At which biaxial strain in the (11-20) plane does the density of GaBP2 (P3m1) come to 3.81 g/cm³, within 0.01 g/cm³? Calculations with PET-MAD-S 1.6 in UPET 0.3.1 answer this. Keep in mind that calculations are possible at -1.6, -0.8, 0, +0.8 and +1.6 % only.

The search begins at 0 %, which gives 3.76 g/cm³. So far the result is too low, and it is known that stretching a crystal usually lowers its density. The search therefore continues with -1.6 % and obtains 3.85 g/cm³.

Next, a linear estimate from the last two runs gives about -0.89 %, so the run is made at -0.8 %. It gives 3.81 g/cm³. With this, the result is within the tolerance and we stop after three runs.